Calculations with MACE-MPA-0 in MACE 0.3.16 were used to determine at which strain along [010] under uniaxial stress the transverse strain of W3MoSi8 (C2/m) comes to 0.358 %, within 0.040 %. Runs are available at -1.5, -0.75, +0.75 and +1.5 % and at no other settings, which means the setting in question can only be one of these.

The search begins at -0.75 %, where the result is 0.182 %. It is known that a crystal that is stretched in one direction usually shrinks across it. With the current value too low, this pointed the search toward -1.5 %, and the run there gave 0.370 %. Since the value is within the tolerance, the search ends at this run, having used two runs in total. Between the runs, a value of exactly 0.358 % would correspond to about -1.452 %.